Selecting a crystal by density among crystals that contain germanium

Target: a density of 11.1 g/cm³ within 0.2 g/cm³. Candidates: 12 crystals that contain germanium. Calculations: PET-OMat-S, UPET, one at a time.

The table gives the known mean atomic mass of each candidate.

```
candidate	mean atomic mass (u)
Zr3Ti2Ge3 (P6_3/mcm)	73.4
YCoGe5 (P4/mmm)	73.0
Co4Si3Ge (Im-3m)	49.1
Ti3W3SiGe2 (P-62m)	96.5
TiNiW2Ge8 (Pm)	87.9
ZrTiSi3Ge (C2)	49.3
TiGe3 (Pm-3n)	66.4
Hf2PdPtSiGe (Pmm2)	126.5
SrEuSiGe3 (Imm2)	80.9
Sc2Ge2Te3Se2 (Cm)	86.2
LaPt2GeSn (Pmm2)	144.1
ZnAg2Ge (F-43m)	88.4
```

Earlier results for crystals that contain germanium show that those with a higher mean atomic mass mostly have a higher density. This guides the choice among the candidates. First candidate: Sc2Ge2Te3Se2, with a density of 5.2 g/cm³. Too low. Next candidate, higher in mean atomic mass: LaPt2GeSn (144.1 u), with 11.1 g/cm³. The target is 11.1 g/cm³, and this crystal meets it. Total: two runs.